## Search over pressure for the target density of AlGaO3 (R-3)

For AlGaO3 (R-3), the pressure is varied until the density equals 5.11 g/cm³ within 0.01 g/cm³. Each run is a PET-OMat-S calculation in UPET. The accessible settings are limited to 0, 1.5, 3 and 4.5 GPa.

Starting at 4.5 GPa, the calculation gives 5.21 g/cm³. Status: too high. Because pressure raises the density, the search moves to 1.5 GPa, which yields 5.14 g/cm³. From a straight line through the two latest results, the target falls at roughly 0.2 GPa. The closest available setting is 0 GPa. It yields 5.11 g/cm³. The target of 5.11 g/cm³ is met within tolerance, and the search stops here.